**Adjusting the biaxial strain in its plane to set the film height of Pt3TeSe3S2 (single layer)**

Using PBEsol in Quantum ESPRESSO 7.5, we seek the biaxial strain in its plane for which the film height of Pt3TeSe3S2 (single layer) comes to 2.911 Å, allowing a tolerance of 0.009 Å. Because the runs could be performed only at -2, -1, 0, +1 and +2 %, the search for the wanted value is restricted to these settings.

At 0 %, the initial run gives 2.820 Å.

The value is too low. Because one run cannot indicate the direction, a second one at -1 % is needed, and it gives 2.868 Å.

Following a linear estimate of about -1.9 % from the last two runs, we take the closest available setting, -2 %, which gives 2.917 Å.

The result falls within the tolerance, which ends the search after three runs.